Screening crystals of space group Cm for a chosen minimum direct gap

Our task is to find, among 17 crystals of space group Cm, a crystal whose minimum direct gap equals 4.063 eV within 0.100 eV. Calculations with PBEsol in Quantum ESPRESSO are carried out for one candidate at a time. Earlier work has established the formation energy of all candidates. The values are as follows.

| candidate | formation energy (eV/atom) |
|---|---|
| Y2Sc2InN5 | −1.51 |
| Sc2AlGaS5O | −1.58 |
| Sc4Ga3N7 | −1.23 |
| Al2GaN3 | −1.20 |
| Sc2GaBiO6 | −2.51 |
| Ge3Sn2Te3S2 | −0.23 |
| Al4Ga2As5P | −0.40 |
| Al4Ga3InN8 | −0.94 |
| YAl4GaN6 | −1.25 |
| KLiMoO4 | −2.08 |
| Y2AlGaN4 | −1.13 |
| Ga2BiN3 | 0.00 |
| Al7BN8 | −1.37 |
| NaLaZr2O6 | −3.22 |
| Al2GaIn2As5 | −0.31 |
| Y2AlGa3N6 | −0.97 |
| CdPbSe2 | −0.50 |

For crystals of space group Cm, earlier results indicate that the minimum direct gap is mostly smaller where the formation energy is higher. The choice of candidate is guided accordingly. The first candidate is Y2AlGa3N6. Its minimum direct gap comes out as 1.789 eV. As the result is too low, we proceed to KLiMoO4, whose formation energy of −2.08 eV/atom is lower. The calculation gives 4.073 eV. The result matches the target of 4.063 eV within the tolerance, so this is the crystal we were looking for.